The task is to find the biaxial strain in the (111) plane that brings the in-plane stress of CdF2 (fluorite) to −1.8 GPa, within 0.2 GPa. Each run is a calculation with PBE in VASP. The choice of setting is limited. A run can be made at -2, -1, +1 and +2 % only.

The first setting is +2 %. It gives 1.6 GPa.

The current value is too high. We recall that more stretching needs more tensile stress. This points to −1 % as the next setting, and the calculation gives −0.8 GPa.

On a linear estimate, the target lies at about −2.2 %. The nearest setting we can use is −2 %. There the value is −1.7 GPa.

This lies within the tolerance of the target, so the search ends.